Which biaxial strain in the (010) plane gives SnS (Pnma) a minimum optical phonon frequency of 44.2 cm⁻¹, within 0.5 cm⁻¹? Runs with r2SCAN in the unnamed plane-wave code are used to find it. Runs are available only at -2.4, -1.2, 0, +1.2 and +2.4 %.

The search starts at 0 %. The result is 39.1 cm⁻¹. The result is too low. To learn the direction, a second run is made at -1.2 %. It gives 41.6 cm⁻¹.

From a straight line through the last two runs, the target lies at about -2.4 %. At -2.4 %, the nearest setting, the result is 43.9 cm⁻¹. The target of 44.2 cm⁻¹ is reached within the tolerance. The search ends here after three runs.